# Matching a wanted minimum direct gap among crystals with the zinc-blende structure

We have 12 crystals with the zinc-blende structure and want one with a minimum direct gap of 3.3 eV, give or take 0.2 eV. Each candidate gets its own optB88-vdW calculation in SIESTA.

Earlier calculations already give the volume per atom of each candidate, listed below.

```
candidate  volume per atom (Å³)
SnC                        17.0
PbO                        23.0
CdS                        26.1
SiC                        10.7
ZnO                        12.2
AlSb                       30.6
BN                          6.0
ZrC                        16.6
ZnSe                       24.1
BP                         12.1
AlN                        10.8
SrO                        21.9
```

Earlier data on crystals with the zinc-blende structure suggest that the volume per atom and the minimum direct gap move apart: a larger volume per atom mostly comes with a smaller minimum direct gap. The choice of candidates follows this.

The first candidate is ZnO, and its minimum direct gap comes out at 0.9 eV. Too low. We turn to BN, whose volume per atom is smaller at 6.0 Å³, and obtain 8.9 eV. A straight line through the last two results puts the target at a volume per atom of about 10.3 Å³. Of the remaining candidates, SiC comes nearest with 10.7 Å³, and it gives 4.6 eV. The last two results, joined by a straight line, suggest a volume per atom of about 12.1 Å³. Among those left, BP (12.1 Å³) fits best. Its result is 3.5 eV. This is the crystal the search is after, found after four runs.